Finding a target bulk modulus among crystals of space group P4/mmm

Which of 14 crystals of space group P4/mmm has a bulk modulus of 46.27 GPa, within 5.00 GPa? We calculate the bulk modulus for one candidate at a time with SevenNet-0 in SevenNet. The table below collects the volume per atom of the candidates from earlier calculations.

\begin{tabular}{lr}
\hline
candidate & volume per atom (Å³) \\
\hline
ZnCdSn2O4 & 14.337 \\
BaCaSn2O6 & 14.050 \\
TiTaCo6 & 11.825 \\
Y3InP2N2 & 19.219 \\
Ta3Nb & 18.309 \\
TiPd & 15.767 \\
Ca2VFeO6 & 11.467 \\
KSrNb2O6 & 13.475 \\
GePb3S4 & 25.654 \\
BaHfSnPbO6 & 14.500 \\
SrCaHf2O6 & 14.017 \\
FeHgPt2 & 16.189 \\
Ba2LiScO4 & 17.746 \\
SrCaGe2O6 & 11.194 \\
\hline
\end{tabular}

The choice follows a trend in earlier results for crystals of space group P4/mmm: where the volume per atom is larger, the bulk modulus is mostly lower. For the first candidate, BaHfSnPbO6, the calculation yields a bulk modulus of 152.76 GPa. The result lies above the target. We move to a larger volume per atom and take Y3InP2N2 (19.219 Å³), which yields 107.11 GPa. Joining the last two results by a straight line gives a volume per atom of roughly 25.508 Å³. We take GePb3S4 (25.654 Å³), the nearest candidate left, and obtain 47.33 GPa. With this result, the crystal matches the target, and the search finishes.